Finding a target maximum zone-centre phonon frequency without LO shift among crystals that contain mercury

We calculate the maximum zone-centre phonon frequency without LO shift of 13 crystals that contain mercury one by one with PBE+D3 in SIESTA until one lands within 6.00 cm⁻¹ of 268.85 cm⁻¹. Earlier calculations supply the mean nearest-neighbour distance for every candidate. The table collects these values.

<table>
<tr><th>candidate</th><th>structure</th><th>mean nearest-neighbour distance (Å)</th></tr>
<tr><td>MgZnHgTe3</td><td>P3m1</td><td>2.7446</td></tr>
<tr><td>Hg4Te3Se</td><td>P-43m</td><td>2.7555</td></tr>
<tr><td>MgHgSe2</td><td>P3m1</td><td>2.5957</td></tr>
<tr><td>CdHgS2</td><td>P-4m2</td><td>2.5305</td></tr>
<tr><td>Cd2HgTe3</td><td>P3m1</td><td>2.8458</td></tr>
<tr><td>ZnHg2Te3</td><td>Imm2</td><td>2.7270</td></tr>
<tr><td>ZnHgSe2</td><td>P3m1</td><td>2.5078</td></tr>
<tr><td>Hg7Se2S5</td><td>I-4m2</td><td>2.5946</td></tr>
<tr><td>HgCdSe2</td><td>P-4m2</td><td>2.6431</td></tr>
<tr><td>MgHgTeSe</td><td>R3m</td><td>2.6720</td></tr>
<tr><td>HgCdTe2</td><td>P-4m2</td><td>2.8150</td></tr>
<tr><td>MgHgS2</td><td>R3m</td><td>2.4831</td></tr>
<tr><td>HgSe</td><td>zinc blende</td><td>2.6809</td></tr>
</table>

Within crystals that contain mercury, a larger mean nearest-neighbour distance mostly means a lower maximum zone-centre phonon frequency without LO shift, as earlier results show. This trend steers the selection.

1. We start with Cd2HgTe3, which gives 153.73 cm⁻¹.
2. The value undershoots, so we select HgCdSe2, whose mean nearest-neighbour distance of 2.6431 Å is smaller. This gives 194.65 cm⁻¹.
3. The result falls short of the target. We move to a smaller mean nearest-neighbour distance and take CdHgS2 (2.5305 Å), which yields 295.19 cm⁻¹.
4. The straight line through the two latest results hits the target near a mean nearest-neighbour distance of 2.5600 Å. Hg7Se2S5, at 2.5946 Å, is the nearest remaining choice and returns 270.65 cm⁻¹.

This crystal meets the target of 268.85 cm⁻¹, so the search ends after four runs.